**Sheets that contain tellurium: identification of a crystal with a specified ionisation energy**

A crystal with an ionisation energy of 5.58 eV (tolerance 0.10 eV) is sought among 11 sheets that contain tellurium. Each candidate is calculated in turn, using r2SCAN+D3(BJ) in VASP 6.6.1. Values of band gap for the candidates are known from earlier calculations and are given in the following table.

```
candidate                       form  band gap (eV)
In6Te2Se3S              single layer            1.9
In2Te5                  single layer            1.4
Hf2TeSe2S                   2 layers            0.4
TeSeO6                  single layer            3.2
Ga2In4TeSe5                 2 layers            1.3
CdMoTeO6                single layer            3.6
Bi2Sb2Te5Se                 3 layers            0.5
Bi2TeSe2     turned 180°, Se over Te            1.1
BiSbTeSe2       parallel, Se over Te            0.9
Bi2Te2Se                    3 layers            0.7
BiSb3Te3Se3                 2 layers            0.5
```

The selection was guided by earlier results for sheets that contain tellurium, according to which those with a larger band gap mostly have a higher ionisation energy. The search begins with TeSeO6, which gives 9.60 eV. To bring the value down, Bi2Sb2Te5Se is calculated (band gap 0.5 eV, smaller): 5.02 eV. Linear estimate: band gap about 0.8 eV. The closest remaining candidate is BiSbTeSe2, at 0.9 eV. Result: 5.63 eV. This matches the target within the tolerance, and the search ends with this crystal.